### Biaxial strain in the (001) plane as a control on the volume per atom of NbVZnCdO7 (P1)

We ask at which biaxial strain in the (001) plane the volume per atom of NbVZnCdO7 (P1) reaches 14.434 Å³, within 0.020 Å³, and answer this with calculations using PBE in the unnamed plane-wave code. We restrict the runs to -3, -2, -1 and 0 %, and no intermediate settings are computed.

Starting at 0 %, we find 14.569 Å³. The current result is too high, and stretching a crystal usually gives it more volume. The next run therefore uses -2 % and yields 14.291 Å³.

From the last two runs, a linear estimate gives about -1.0 %. The nearest setting we can use is -1 %, which yields 14.434 Å³. This is within the tolerance of the target value, so the search ends.